Matching a target band gap within a set of crystals that contain yttrium

Among 11 crystals that contain yttrium, one with a band gap of 4.778 eV, within 0.200 eV, was searched for by calculating candidates one by one with PBEsol in VASP. Prior to these calculations, all structures were relaxed with LDA.

Known values of the mean atomic mass for all candidates are given in the following table.

| candidate | mean atomic mass (u) |
|---|---|
| YTaO4 (P2/c) | 55.6 |
| YInAu4 (F-43m) | 165.3 |
| YInAg3Au (R3m) | 120.7 |
| YInAgAu3 (R3m) | 150.4 |
| Y4ZrHfSi2O14 (Cm) | 41.2 |
| Y2Pt2O7 (Fd-3m) | 61.8 |
| Y2Hf2O7 (Fd-3m) | 58.8 |
| Y2Ru2O7 (Fd-3m) | 44.7 |
| YSc2Al2N5 (Imm2) | 30.3 |
| LaYSc2O6 (Cm) | 41.4 |
| YInAg2Au2 (Imm2) | 135.6 |

Among crystals that contain yttrium, a higher mean atomic mass has mostly gone with a smaller band gap in earlier results. The search was guided by this relation. For Y2Pt2O7, the first candidate, the calculated band gap is 1.483 eV. Being too low, the value calls for a lower mean atomic mass. For Y4ZrHfSi2O14, with 41.2 u, the result is 4.720 eV. Accordingly, this is the crystal being sought, found after two runs.